Among 10 crystals of space group I-4m2, one is sought whose band gap lies within 0.070 eV of 0.330 eV. The band gap is obtained candidate by candidate from HSE06+D3(BJ) calculations in VASP. All structures used here had first been relaxed with PBE.

The known mean atomic masses of the candidates are as follows.

\begin{tabular}{lr}
\hline
candidate & mean atomic mass (u) \\
\hline
GaIn2P3 & 65.38 \\
In2BAs2P & 70.21 \\
Al2Ga3N5 & 33.32 \\
GaSb & 95.74 \\
Al5Sb3As2 & 65.00 \\
AlIn2As2P & 72.91 \\
GaIn2As2P & 80.03 \\
Al5As2P3 & 37.77 \\
Cd5Te2SeS2 & 96.03 \\
GaIn2As3 & 87.35 \\
\hline
\end{tabular}

For crystals of space group I-4m2, earlier calculations indicate that the band gap is mostly smaller where the mean atomic mass is higher. The selection of candidates follows this trend.

For GaIn2P3, the first candidate, the band gap comes out at 1.483 eV. The result exceeds the target. The next candidate is therefore GaIn2As3, whose mean atomic mass is higher at 87.35 u, and it yields 0.318 eV. This crystal meets the target within the tolerance and is the one sought, found after two runs.